Calculations at the PBEsol level in the unnamed plane-wave code were used to locate the strain along [010] under uniaxial stress at which WMo5N6 (C2/m) attains a volume per atom of 9.789 Å³, to within 0.010 Å³. Runs can be carried out only at -2, -1, 0, +1 and +2 %, with no intermediate settings.

Starting at -2 %, we obtain 9.710 Å³. So far the value is too low. It is known that stretching a crystal usually gives it more volume, and the search therefore continues with 0 %, for which we obtain 9.807 Å³. Because the target lies between the values found at -2 % and 0 %, a run at -1 %, between these settings, followed and gave 9.759 Å³. Although the target of 9.789 Å³ falls between the results for -1 % and 0 %, which are neighbours among the available settings, neither lies within the tolerance. We therefore report 0 % as the closest setting, with 9.807 Å³. A straight line through the two results crosses the target at about -0.4 %.